Search among crystals of four elements for a target band gap

Candidates: 12 crystals of four elements. Target: a band gap of 1.892 eV, within 0.200 eV. Method PBEsol, code ABINIT, one candidate per run. All calculations start from structures previously relaxed with PBE.

For all candidates, the mean atomic mass is known beforehand:

| candidate | mean atomic mass (u) |
|---|---|
| TaAg2SbO6 (R-3) | 61.4 |
| AlInBiP (Pmm2) | 95.4 |
| HfAl2PbO6 (Imm2) | 53.6 |
| Cs2SnI3Cl3 (Fmm2) | 96.8 |
| KNbSO2 (P4mm) | 39.2 |
| Cs2LiLaCl6 (Fm-3m) | 62.4 |
| Hf2TaVC2 (Cm) | 102.1 |
| Sr2HfTiO6 (Amm2) | 49.8 |
| YScSi2O7 (C2) | 27.5 |
| Ti3VSi3Ge (Pm) | 43.9 |
| Sr2CaMgF8 (I4/mmm) | 32.6 |
| Zr2SnPbO6 (P4/mmm) | 60.4 |

For crystals of four elements, previous results link a higher mean atomic mass to a smaller band gap in most cases, which informs the next choice.

The search starts with TaAg2SbO6, which gives 1.480 eV. The value is below the target, so HfAl2PbO6 comes next. Its mean atomic mass, 53.6 u, is lower, and its result is 3.022 eV. From the last two points, a linear estimate points to a mean atomic mass of roughly 59.3 u. Zr2SnPbO6, with 60.4 u, is the nearest candidate left. Its result is 1.986 eV. The target of 1.892 eV is met by Zr2SnPbO6, at 1.986 eV, after three runs.